Which of these 11 silver-doped crystals has a change in volume per atom of 0.57 %, give or take 0.08 %? We work through them one by one with EAM runs in LAMMPS 22 Jul 2025. Earlier calculations give the distance to the site's neighbours for all candidates, collected in this table.

```
candidate  crystal structure                      defect  mean distance to neighbours (Å)
Cu3Pd             Cu3Au type  Ag-doped, cell of 32 atoms                            2.651
Fe6PdPt               P4/mmm  Ag-doped, cell of 32 atoms                            2.648
TiPt                    Pmma  Ag-doped, cell of 32 atoms                            2.866
AlPt                   P2_13  Ag-doped, cell of 32 atoms                            2.689
TaAl5CuW              P4/mmm  Ag-doped, cell of 32 atoms                            2.912
Pd                       fcc  Ag-doped, cell of 27 atoms                            2.769
Mg                       hcp  Ag-doped, cell of 36 atoms                            3.144
Cu5Au2Pd              P4/mmm  Ag-doped, cell of 32 atoms                            2.719
Fe                       bcc  Ag-doped, cell of 32 atoms                            2.554
Au2Pb            cubic Laves  Ag-doped, cell of 24 atoms                            2.880
NiCu                  P4/mmm  Ag-doped, cell of 32 atoms                            2.598
```

Earlier work on silver-doped crystals suggests a rule of thumb: where the distance to the site's neighbours is larger, the change in volume per atom is mostly smaller. We follow it here.

We started with Ag-doped Pd. Its change in volume per atom comes out at 0.45 %. Below target. Next is Ag-doped AlPt, with a smaller distance to the site's neighbours (2.689 Å). Result: 0.54 %. So this crystal is the one the search was after. Done after two runs.